We calculate the maximum zone-centre phonon frequency without LO shift of 13 crystals that contain tin with PET-OMat-S in UPET 0.3.1, one candidate at a time, until one comes within 30 cm⁻¹ of 745 cm⁻¹.

Earlier calculations give the mean nearest-neighbour distance of all candidates, collected in the following table.

\begin{tabular}{lr}
\hline
candidate & mean nearest-neighbour distance (Å) \\
\hline
MgSnN2 (Ima2) & 2.037 \\
GeSn3C2 (Pm) & 2.283 \\
V2NiSnO8 (C2/m) & 1.789 \\
MnNiGeSn (F-43m) & 2.779 \\
GaInNi4Sn2 (Pmmm) & 2.610 \\
SiSnPb (Cm) & 2.581 \\
Cs2SnBr6 (Fm-3m) & 2.953 \\
SnO2 (rutile) & 2.091 \\
Si3SnO8 (Cmmm) & 1.820 \\
CaLiSn (P-6m2) & 2.999 \\
CdSnPbS3 (P3m1) & 2.855 \\
HfCuSn (P6\_3/mmc) & 2.749 \\
Ti2SnB (P6\_3/mmc) & 2.412 \\
\hline
\end{tabular}

Previous results for crystals that contain tin show maximum zone-centre phonon frequency without LO shift mostly decreasing as mean nearest-neighbour distance increases, so the candidates are chosen with that in mind. To begin, we calculate CaLiSn and obtain 334 cm⁻¹. Since we fell short, the next choice is Ti2SnB, with a smaller mean nearest-neighbour distance of 2.412 Å. Its result is 591 cm⁻¹. Going by a straight line through the last two points, the target should sit at a mean nearest-neighbour distance of about 2.060 Å. The best match still available is MgSnN2, with 2.037 Å. Its result is 748 cm⁻¹. This crystal meets the target within the tolerance. The search took three runs in total.